### Screening of crystals of four elements for a given maximum zone-centre phonon frequency without LO shift

The aim was to find which of 11 crystals of four elements has a maximum zone-centre phonon frequency without LO shift of 485.06 cm⁻¹, within 20.00 cm⁻¹. Candidates were calculated one after another using MACE-MPA-0+D3(BJ) in MACE 0.3.16.

The table below lists the bulk modulus of each candidate, taken from earlier calculations.

```
candidate           bulk modulus (GPa)
Li2HfTeO6 (R3)                  127.78
MgCdSeS (R3m)                    52.13
Ce2AlGaO6 (R-3)                 178.32
Ba2CaTi3O9 (P-3m1)              183.12
Ga2In6Te3Se5 (Pm)                25.56
Na2BiSbO4 (C2)                   47.93
Cr2SiGeTe6 (R3)                  28.87
CdPbSeS (R3m)                    61.59
BaSrAs4O12 (P2/m)               111.73
Ga2In2As3N (Pm)                  66.13
SrZrAl2O6 (P4/mmm)              194.55
```

Earlier results for crystals of four elements show that those with a higher bulk modulus mostly have a higher maximum zone-centre phonon frequency without LO shift. This trend guides the choice of candidates. We started with Cr2SiGeTe6, which gave 399.68 cm⁻¹. The last result fell short of the target. We therefore moved to a higher bulk modulus and calculated MgCdSeS (52.13 GPa), obtaining 331.13 cm⁻¹. The value for MgCdSeS moved away from the target, which the rule of thumb did not predict. Other factors besides the bulk modulus are involved. Since the value was below the target, we chose a crystal with a higher bulk modulus. The choice was Ga2In2As3N, at 66.13 GPa, which gave 471.23 cm⁻¹. It is therefore the crystal that was looked for. The search required three runs.